# Finding a crystal with a set shear modulus among crystals that contain phosphorus

This search runs through 12 crystals that contain phosphorus one by one. It stops at a shear modulus of 42 GPa, within 4 GPa. All calculations use PET-OMat-S in UPET. Earlier calculations give the formation energy of each candidate:

```
candidate     structure  formation energy (eV/atom)
In3AsP2            Pmm2                     -0.2273
Al2In3BSb3P3       P31m                     -0.1163
Al3GaInP5           R3m                     -0.4875
Ga2BAsP2          I-4m2                     -0.1528
Nb3AsP2            Fdd2                     -0.8648
GaB4PN4             R3m                     -0.4875
Au4As5P              Cm                     -0.0151
Si3Ge3P8            P-6                      0.1601
TaNbMoP3           P3m1                     -0.8452
Al3As2P              Cc                     -0.5276
GaInSbP            Pmm2                     -0.1538
In6Sb3As2P         P3m1                     -0.1394
```

Earlier results for crystals that contain phosphorus show a trend. Those with a higher formation energy mostly have a lower shear modulus. This guides the choice.

Candidate one is In6Sb3As2P. Result: 20 GPa. The result is too low. Next is In3AsP2, with a lower formation energy (-0.2273 eV/atom). It gives 29 GPa. Too low. Al3GaInP5, with a lower formation energy of -0.4875 eV/atom, comes next. It yields 44 GPa. This crystal fits the requirement. No further candidates are needed.